Locating the wanted bulk modulus among crystals that contain gallium

Among 11 crystals that contain gallium, the workflow seeks one with a bulk modulus within 4.0 GPa of 78.1 GPa, calculating the bulk modulus with MACE-MPA-0 in MACE for one candidate at a time. Each candidate's mean nearest-neighbour distance, as obtained in earlier calculations, is given here.

| candidate | structure | mean nearest-neighbour distance (Å) |
|---|---|---|
| Ga3In4As5P2 | R3m | 2.543 |
| Al2GaIn3Cu6O12 | P-31m | 1.920 |
| Ga5InAs3P3 | Pm | 2.422 |
| La2ScGaO6 | P2_1/c | 2.109 |
| Sc3Ga2InN6 | R3 | 2.030 |
| Lu4AlGa3O12 | R3 | 2.034 |
| Ga5AsP3N | R3m | 2.267 |
| LiGaTe2 | R3m | 2.626 |
| Ga5As3P2 | Cm | 2.424 |
| Al2GaInSb4 | Pmm2 | 2.706 |
| Y4GaAgHg2 | R-3m | 3.154 |

For crystals that contain gallium, the bulk modulus is mostly lower where the mean nearest-neighbour distance is larger, according to earlier results. The next candidate is chosen on this basis.

Run 1: Al2GaInSb4, giving 48.4 GPa. To raise the result, Ga5As3P2 is tried, with a smaller mean nearest-neighbour distance of 2.424 Å. It gives 72.6 GPa. The last two results give a linear estimate of about 2.360 Å for the mean nearest-neighbour distance, so Ga5InAs3P3, at 2.422 Å, is next. It gives 70.7 GPa. Against the rule of thumb, Ga5InAs3P3 moved the result away from the target. Mean nearest-neighbour distance alone does not decide, and the search goes on. To raise the result, Ga5AsP3N is tried, with a smaller mean nearest-neighbour distance of 2.267 Å. It gives 79.0 GPa. The target is met by Ga5AsP3N with 79.0 GPa, after four runs.